## Searching crystals that contain copper for a target mean nearest-neighbour distance

To identify which of 11 crystals that contain copper has a mean nearest-neighbour distance of 2.3391 Å within 0.0300 Å, we calculate the candidates one at a time with PBEsol in VASP.

For every candidate, the mean atomic mass is already known and appears in the following table.

| candidate | structure | mean atomic mass (u) |
|---|---|---|
| AlCuPt | I4mm | 95.20 |
| TiCu2AgW | I4mm | 93.33 |
| BaCuH3 | cubic perovskite | 40.78 |
| LiVCuO4 | Imma | 26.49 |
| AlCuSn2P4 | I-4 | 56.48 |
| CuPd3 | I4/mmm | 95.70 |
| GaCuO2 | R-3m | 41.32 |
| ZnCu2PbSe2S2 | Fmm2 | 77.72 |
| TlCuF4 | R-3m | 57.32 |
| GaIn2Cu3O6 | C2/m | 48.83 |
| Rb2CuPbBr6 | Fm-3m | 92.11 |

Earlier results for crystals that contain copper show that those with a higher mean atomic mass mostly have a larger mean nearest-neighbour distance, and this trend guides the choice among the candidates.

We start with CuPd3, whose mean nearest-neighbour distance comes out at 2.6790 Å. The value exceeds the target, and we choose ZnCu2PbSe2S2, whose mean atomic mass is lower at 77.72 u. It gives 2.3528 Å. This crystal meets the requirement, and no further candidates need checking.